At which biaxial strain in the (001) plane does the density of NaLaZr2O6 (I-42m) come to 5.42 g/cm³, within 0.02 g/cm³? Calculations with PBE in VASP answer this. Results are available for -3, -1.5, 0, +1.5 and +3 %, and nowhere in between.

The search opens with a run at -3 %, which gives 5.52 g/cm³. It is known that stretching a crystal usually lowers its density. With the current value too high, the next setting is 0 %, and it gives 5.30 g/cm³. Following a straight line through the last two points, the target should be reached near -1.6 %. At -1.5 %, the closest available setting, the result is 5.41 g/cm³. With the target of 5.42 g/cm³ met within the tolerance, the search ends.

All runs from the description above are collected here in the order of execution.

| strain (%) | density (g/cm³) |
|---|---|
| -3 | 5.52 |
| 0 | 5.30 |
| -1.5 | 5.41 |